We have 12 crystals that contain indium and want the one whose minimum direct gap is 0.50 eV, within 0.06 eV. Each candidate gets its own rSCAN calculation in GPAW 26.7.0, one after another. The geometries used here come from an earlier relaxation with r2SCAN.

The table below gives the mean atomic mass, which we already have for each candidate.

\begin{tabular}{lr}
\hline
candidate & mean atomic mass (u) \\
\hline
Al3InO6 (Pm) & 29.2 \\
In5As3P2 (C2) & 86.1 \\
Al2GaInN4 (P3m1) & 36.8 \\
LaSc4InN6 (C2/m) & 43.1 \\
YSc2InN4 (P4mm) & 43.7 \\
AlGa2In3P6 (Pm) & 58.1 \\
In4AsP3 (P-43m) & 78.4 \\
LiInSe2 (P-4m2) & 69.9 \\
BeIn2P2S (P-6m2) & 55.4 \\
GaIn5As3P3 (P3m1) & 80.1 \\
InCl (Cmcm) & 75.1 \\
Al2InAsP2 (Imm2) & 50.9 \\
\hline
\end{tabular}

Earlier results for crystals that contain indium show that a higher mean atomic mass mostly goes with a smaller minimum direct gap, and we use that to pick the next candidate.

The first calculation is for LiInSe2, and the result is 1.65 eV.

The result is too high, so a crystal with a higher mean atomic mass comes next: GaIn5As3P3, with a mean atomic mass of 80.1 u. It gives 0.35 eV.

The linear estimate from the last two results is a mean atomic mass of about 78.9 u. Of those left, In4AsP3 is nearest, with 78.4 u, and it comes out at 0.73 eV.

So here is where the search ends up. Going by the results so far and the rule we used to steer it, the crystal we want should have its mean atomic mass somewhere between 78.4 u and 80.1 u, but none of the untried candidates falls in that window. After three runs, the closest we got was the value of GaIn5As3P3, at 0.35 eV.